Among 16 crystals that contain niobium, one with an effective electron mass of 2.75 mₑ, within 0.10 mₑ, is sought. The effective electron mass is calculated for one candidate at a time at the mBJ level with VASP 6.6.1. Prior to these calculations, all structures were relaxed with r2SCAN. The minimum direct gap of each candidate, as known from earlier calculations, is listed in the following table.

```
candidate         structure  minimum direct gap (eV)
NbInO4                 Cmmm                      3.1
LiNbO2             P6_3/mmc                      1.9
LuYTaNbO8                P2                      4.5
AgNbO3     cubic perovskite                      1.7
Sr2NbAlO6            P4/mmm                      1.9
NbAlO4                 P2/c                      4.1
Nb2Pb3O8                 C2                      4.2
NbBiO4                 Cmmm                      2.0
YScTaNbO8                P2                      4.6
YTaNbInO8                P2                      4.6
Sc2TaNbO8                P2                      4.4
NbPb2BiO6              Amm2                      2.6
ScNbO4                 Cmmm                      3.1
LuNbO4                 Cmmm                      3.2
Y2TaNbO8                 P2                      4.5
NbPb2AsO6              Pmm2                      1.3
```

Among crystals that contain niobium, a larger effective electron mass has mostly been found together with a larger minimum direct gap in earlier work. The selection is guided accordingly.

The first candidate, NbPb2BiO6, yields an effective electron mass of 0.76 mₑ.

The result lies below the target, and the next candidate is therefore YScTaNbO8, whose minimum direct gap is larger at 4.6 eV. A value of 2.70 mₑ is obtained.

This crystal is therefore the one sought, and the search was ended after two runs.